Search over biaxial strain in the (001) plane for a target band gap of MgAlGaO4 (Imma)

The aim is a band gap of 3.831 eV for MgAlGaO4 (Imma), within 0.030 eV, and the biaxial strain in the (001) plane needed for it is determined by calculation (PBEsol, VASP). The choice of setting is confined to -1.5, 0, +1.5 and +3 %, as runs cannot be performed anywhere else.

A first run was made at 0 %, giving 3.897 eV. A second run at -1.5 % was needed, because the value was too high and one run alone gives no direction. It yielded 4.050 eV.

Since the last step moved away from the target, a run on the other side, at +3 %, was made and gave 3.588 eV. As the target is enclosed by the runs at 0 % and +3 %, the setting +1.5 % between them was chosen. It gave 3.736 eV. Between the neighbouring settings 0 % and +1.5 %, the results pass the target of 3.831 eV, yet neither is within the tolerance. It is estimated by linear interpolation that the target is reached at about +0.6 %. The closest value obtained is 3.897 eV, with 0 %.